Goal: find the strain along [1-100] under uniaxial stress at which Si3Ge3N8 (P-6) has a band gap of 2.86 eV, give or take 0.01 eV. Method: PBEsol in GPAW 26.7.0. The runs are limited to the following settings: -1.5, 0, +1.5 and +3 %.

Starting point +1.5 %, result 2.98 eV. The value is above the target, but one run says nothing about the slope. A second run at 0 % gives 3.08 eV. A straight line through the last two runs reaches the target at about +3.3 %. The nearest available setting is +3 %, which gives 2.86 eV. Good enough. The search ends here, after three runs in total.